### GaIn3As3P (R3m): adjusting strain along [11-20] under uniaxial stress to reach a wanted transverse strain

At what strain along [11-20] under uniaxial stress does the transverse strain of GaIn3As3P (R3m) come to 0.457 %, within 0.090 %? Calculations with PET-OMAD-S+D3(BJ) in UPET 0.3.1 will settle this. The calculations are limited to a fixed set of settings, namely -3, -1.5, +1.5 and +3 %, and no values in between are available.

The first calculation is done at +3 %. It gives −0.912 %.

The value so far is too low. Since a crystal that is stretched in one direction usually shrinks across it, the next setting should lie on the side this indicates, and so we take −1.5 %, which gives 0.459 %. The result is close enough to the target of 0.457 %, and no further runs are needed.